I sought the pressure at which the lattice parameter a of Al2CoNi (P2_1) reaches 4.535 Å within 0.004 Å, using r2SCAN calculations in VASP 6.6.1. Calculations can be carried out only at the following settings: 0, 3, 6 and 9 GPa.

I began at 0 GPa and obtained 4.562 Å.
The value obtained so far was too high. Since pressure usually shortens the lattice parameters, I chose 6 GPa as the next setting, which gave 4.513 Å.
A linear estimate from the last two runs places the target near 3.3 GPa. I therefore ran at 3 GPa, the closest setting available, and obtained 4.537 Å.
The result agrees with the target within the tolerance, and the search was complete after three runs.